## Which pressure gives MgZnO2 (P3m1) the minimum direct gap we want

The question here is at which pressure the minimum direct gap of MgZnO2 (P3m1) reaches 1.798 eV, within 0.005 eV. We answer it with PBEsol calculations in VASP 6.6.1. Only a fixed set of settings is available for runs, namely 0, 1.5, 3 and 6 GPa.

At 3 GPa, the first calculation gives 1.747 eV. That falls short of the target. To see which way to go we need a second run, at 1.5 GPa, and it gives 1.720 eV. From a straight line through the last two points, the target should be at roughly 5.8 GPa. At 6 GPa, the nearest setting, we get 1.798 eV. This falls inside the tolerance, so the search is finished.